The question is at which biaxial strain in the (110) plane the strain normal to the plane of InP (zinc blende) reaches −1.214 %, within 0.300 %. Calculations with CHGNet 0.3.0 in the chgnet package are used to answer it. Calculations could be carried out only at the following settings: -2, -1, +1 and +2 %.

At −2 %, the result was 3.058 %.

Given that a crystal that is stretched in a plane usually gets thinner across it, a value that is too high indicates on which side the next setting should lie. Accordingly, −1 % was chosen and gave 1.498 %.

According to a linear estimate based on the last two runs, the target lies at about +0.7 %. The nearest possible setting is +1 %, and it gave −1.333 %.

This result falls within the accepted tolerance around the target of −1.214 %. No further setting was tested.